A worked search: matching a target minimum direct gap among crystals that contain tellurium

Using HSE03 in VASP, we calculate the minimum direct gap of one candidate at a time, looking among 13 crystals that contain tellurium for one that gives 0.773 eV within 0.060 eV. The geometry of each crystal comes from an earlier relaxation with PBEsol, a separate method.

Before starting, it helps to list what we already know: the mean atomic mass of every candidate.

```
candidate     structure  mean atomic mass (u)
ScAlTeC             R3m                 52.89
Li3TaTe2Se2        Cmm2                 76.86
Ge6Te2Se3S           Cm                 80.00
SnPb4TeS4           R3m                120.33
KAgTe            P4/nmm                 91.52
Mg2Zn4Te3Se3       P3m1                 77.49
Cd2TeSe             R3m                107.85
SnPb6Te7            R-3                161.08
Mg2Cd3Te5          Imm2                102.38
HgZnTe2           P-4m2                130.29
Te2Se                C2                111.39
Mg3Te2Se          P-6m2                 67.85
Sb2Te2Se           C2/m                115.54
```

Earlier results for crystals that contain tellurium show that those with a higher mean atomic mass mostly have a smaller minimum direct gap. We can use this to guide our choice.

We start with Li3TaTe2Se2. The calculation gives 2.908 eV.

Too high. The next candidate should have a higher mean atomic mass, so we take SnPb6Te7, at 161.08 u, and get 0.756 eV.

This is within the tolerance of the target, so this crystal is the one we were looking for.